Tuning the volume per atom of CoAgO2 (R-3m) through the strain along [0001] under uniaxial stress

I looked for the strain along [0001] under uniaxial stress at which CoAgO2 (R-3m) has a volume per atom of 10.725 Å³, within 0.007 Å³. The runs used PBEsol in the unnamed plane-wave code. The calculations can only be done at -0.75, 0, +0.75 and +1.5 %, so those are the values to pick from.

I started at 0 %. That gave 10.712 Å³. The value so far is too low. We know that stretching a crystal usually gives it more volume. So I tried +1.5 % next. It gives 10.785 Å³. The target sits between what 0 % and +1.5 % gave. A run at +0.75 %, between them, gave 10.748 Å³. 0 % and +0.75 % are neighbours among the settings. The target of 10.725 Å³ lies between their results, but neither is within the tolerance. The closest is 0 %, with 10.712 Å³. A straight line between the two reaches the target at about +0.27 %.

All runs are in the table below, first to last.

```
strain (%)	volume per atom (Å³)
0	10.712
1.5	10.785
0.75	10.748
```